At which share of Cu replaced by Pt does the mean nearest-neighbour distance of CaCu5 (P6/mmm) come to 2.6056 Å, to within 0.0100 Å? This is answered here by r2SCAN calculations using VASP. Only the settings 0, 20, 60, 80 and 100 % can be used for runs.

The search is begun at 0 %, where 2.5503 Å is found.
The first run was made at an extreme of the available settings, and the value obtained was too low. Only the settings on one side therefore remain, and 20 % is taken next. It gives 2.5749 Å.
From a straight line through the two latest points, the target is expected at about 45 %. A run at 60 %, the nearest possible setting, gives 2.6436 Å.
The results for 20 % and 60 %, two adjacent settings, bracket the target of 2.6056 Å, yet neither lies within the tolerance, so no setting can be given. Of the two, 20 % comes closest, with 2.5749 Å. The target is reached at about 38 % when a straight line is drawn between the two results.